At which shear strain between [010] and [100] does the effective hole mass of Ti3SiO8 (Cmmm) come to 2.693 mₑ, within 0.020 mₑ? Calculations with PBEsol in VASP 6.6.1 answer this. Runs are available only at the following settings: 0, +1.2, +2.4 and +3.6 %.

The first calculation is done at +2.4 % and comes out at 2.439 mₑ. Since the result lies below the target and one run says nothing about the trend, a second run is made at 0 %. It yields 2.260 mₑ. The result got further from the target, so the next try is at +3.6 %, on the other side, with a result of 2.686 mₑ. The run at +3.6 %, with 2.686 mₑ, meets the target. The search needed three runs.